We look for the isotropic strain that gives BaAg2GeS4 (I-42m) a minimum direct gap of 0.98 eV, to within 0.01 eV. Each run is a PBEsol calculation in the unnamed code. We may pick from 0, +0.75, +1.5, +2.25 and +3 %. No other setting can be run.

Run one is at 0 %. It yields 0.94 eV. At the end of the range, the first run gave a value that is too low. That leaves settings on one side only. Next is +0.75 %, which gives 0.99 eV. This is within the tolerance. The search ends.